We have 11 crystals of space group P4/mmm and want the one whose volume per atom is 10.188 Å³, give or take 0.900 Å³. Using SCAN in VASP, we compute the volume per atom candidate by candidate.

We start from the known mean atomic mass of each candidate:

| candidate | mean atomic mass (u) |
|---|---|
| TaCo2Ru | 99.97 |
| GaTlBi2 | 173.02 |
| SiTeH2 | 39.43 |
| SrTiAl2O6 | 28.54 |
| ZnCdO2 | 52.45 |
| AuPdSn4 | 129.71 |
| TaVC2 | 63.98 |
| InH2F | 33.96 |
| RbPbI2Br | 125.27 |
| TiTa | 114.41 |
| K2PdBr4 | 72.03 |

Earlier results for crystals of space group P4/mmm show that those with a higher mean atomic mass mostly have a larger volume per atom. We use this to guide the choice. The first candidate is K2PdBr4, and its volume per atom comes out as 33.410 Å³. That is too high, so next we take a crystal with a lower mean atomic mass: SrTiAl2O6, whose mean atomic mass is 28.54 u. It gives 9.755 Å³. This is the crystal we were looking for, found after two runs.